This entry records a search among 12 crystals that contain iron for a density of states near the Fermi level of 0.83 states/eV per atom, within 0.03 states/eV per atom. I run LDA in Quantum ESPRESSO 7.5 for one candidate at a time. Before these calculations I relaxed the structures with PBE. For each candidate the table gives the known mean atomic mass.

<table>
<tr><th>candidate</th><th>mean atomic mass (u)</th></tr>
<tr><td>FeNi3 (Cu3Au type)</td><td>58.0</td></tr>
<tr><td>Fe3Pt2 (P4/mmm)</td><td>111.5</td></tr>
<tr><td>MnFeNi6 (P4/mmm)</td><td>57.9</td></tr>
<tr><td>FeNi3B2 (Fmm2)</td><td>42.3</td></tr>
<tr><td>Fe2Pd (P-3m1)</td><td>72.7</td></tr>
<tr><td>MnFeCoPt (P4mm)</td><td>91.2</td></tr>
<tr><td>LaFeO3 (cubic perovskite)</td><td>48.6</td></tr>
<tr><td>Fe5Pt2Ru (Cmmm)</td><td>96.3</td></tr>
<tr><td>FeNiB2 (I-4m2)</td><td>34.0</td></tr>
<tr><td>AlFe (CsCl type)</td><td>41.4</td></tr>
<tr><td>FeMoP2 (P-3m1)</td><td>53.4</td></tr>
<tr><td>Ba2NbFeO6 (P4/mmm)</td><td>51.9</td></tr>
</table>

Earlier results for crystals that contain iron show that those with a higher mean atomic mass mostly have a higher density of states near the Fermi level. I use this to guide the choice.

My first calculation is for Fe3Pt2. The result is 1.27 states/eV per atom. To bring the value down I go to a lower mean atomic mass: Fe2Pd at 72.7 u gives 1.24 states/eV per atom. That is too high, so I take a crystal with a lower mean atomic mass: FeNi3B2, with 42.3 u. It gives 0.82 states/eV per atom. The result is close enough to 0.83 states/eV per atom, which makes this the crystal I was after.